The task is to find the pressure at which Nb6PbS16 (Amm2) has a mean nearest-neighbour distance of 2.3788 Å. A result within 0.0007 Å counts. We use PBEsol in the unnamed plane-wave code. Keep in mind that we cannot pick any setting we like. Runs exist for 0, 1, 2 and 4 GPa and nothing else.

Our starting point is 0 GPa. There the value is 2.3835 Å. Physics tells us that pressure usually brings the atoms closer together. The value is too high, so we step to 2 GPa. The result is 2.3790 Å. This is close enough to the target of 2.3788 Å. We stop here.